Among 12 crystals that contain silicon, one with a band gap of 4.0 eV, within 0.2 eV, was searched for by calculating candidates one by one with r2SCAN+D3(BJ)-ATM in the unnamed code.

Below, the candidates are listed together with their formation energy, taken from earlier calculations.

| candidate | formation energy (eV/atom) |
|---|---|
| Sc2SiGeO7 (Cm) | -3.13 |
| Zn4SiSnO8 (F-43m) | -1.89 |
| SiGeO4 (P-42_1m) | -2.37 |
| WSiGe (I4mm) | -0.11 |
| LaTaSiGeO8 (I-4m2) | -2.82 |
| Sr2HfSiO6 (Fm-3m) | -3.44 |
| W2MoSiGe5 (C2) | 0.03 |
| MgZn2Si3N6 (P31m) | -0.80 |
| Si3SnO8 (Immm) | -2.55 |
| SrSi2 (P6/mmm) | -0.38 |
| Pt8SiGe3 (P4/mmm) | -0.52 |
| LuTaSi2O8 (I-4m2) | -3.26 |

Earlier results for crystals that contain silicon show that those with a higher formation energy mostly have a smaller band gap, and this trend guided the choice of candidates.

We began with Si3SnO8, whose band gap comes out as 4.6 eV. Being too high, the value calls for a higher formation energy. For SiGeO4, with -2.37 eV/atom, the result is 4.0 eV. Accordingly, this is the crystal being sought, found after two runs.